Search for a prescribed band gap among crystals of space group R3m

The target is a band gap of 1.49 eV within 0.20 eV. Candidates are 11 crystals of space group R3m, calculated successively with GLLB-SC in GPAW. The calculations use structures previously relaxed with r2SCAN. Already known for all candidates is the mean atomic mass, shown below.

\begin{tabular}{lr}
\hline
candidate & mean atomic mass (u) \\
\hline
MgZn4Hg3S8 & 71.5 \\
GaBAs2 & 57.6 \\
WSiSn2O8 & 48.1 \\
Tl3AsSe3 & 132.1 \\
Tl3Se3N & 123.4 \\
Zn4CdTe4Se & 96.3 \\
Zn3CdTeSe3 & 84.1 \\
Ca2TeSe & 71.7 \\
HfGe2N4 & 54.3 \\
RbIO3 & 52.1 \\
ZnCdTeSe & 96.1 \\
\hline
\end{tabular}

Earlier results for crystals of space group R3m show that a higher mean atomic mass mostly goes with a smaller band gap, which guides the choice.

The first candidate, MgZn4Hg3S8, gives 1.87 eV. This is too high, so a crystal with a higher mean atomic mass follows: Ca2TeSe (71.7 u), giving 4.95 eV. Ca2TeSe departs from the expected trend, moving away from the target. Factors beyond the mean atomic mass matter, and the search continues. To lower the result, the next candidate has a higher mean atomic mass: Tl3Se3N at 123.4 u, yielding 0.51 eV. To raise the result, the next candidate has a lower mean atomic mass: Zn4CdTe4Se at 96.3 u, yielding 0.88 eV. The value is too low. Zn3CdTeSe3, with a lower mean atomic mass (84.1 u), gives 1.59 eV. This crystal meets the target of 1.49 eV, ending the search after five runs.